### Searching crystals that contain boron for a given volume per atom

Candidates: 13 crystals that contain boron. Target volume per atom: 20.8 Å³, within 0.5 Å³. Method: LDA in CP2K, one candidate at a time. For every candidate, the mean atomic mass is already known:

| candidate | structure | mean atomic mass (u) |
|---|---|---|
| AlB3Sb2N2 | P3m1 | 41.37 |
| BSbAs2 | P-3m1 | 70.60 |
| AlGa2BN4 | R3m | 29.16 |
| B4PN3 | P-43m | 14.53 |
| B7SbN8 | Pmm2 | 19.34 |
| Al5BP3N3 | Cm | 23.39 |
| InBAsP | R3m | 57.88 |
| InBSbP | Pmm2 | 69.59 |
| ScBN2 | Amm2 | 20.95 |
| GaBP2 | P-6m2 | 35.62 |
| Cr3B4 | Immm | 28.46 |
| Al2GaBAs4 | Cm | 54.27 |
| Ga2B2SbN3 | Pmm2 | 40.61 |

Earlier results cover crystals that contain boron. In these, the volume per atom is mostly larger where the mean atomic mass is higher. The search uses this as a guide.

Candidate one is B4PN3. Result: 7.1 Å³.

That is too low. The next candidate has a higher mean atomic mass: InBSbP, at 69.59 u. It gives 20.7 Å³.

This crystal fits the requirement. No further candidates are needed.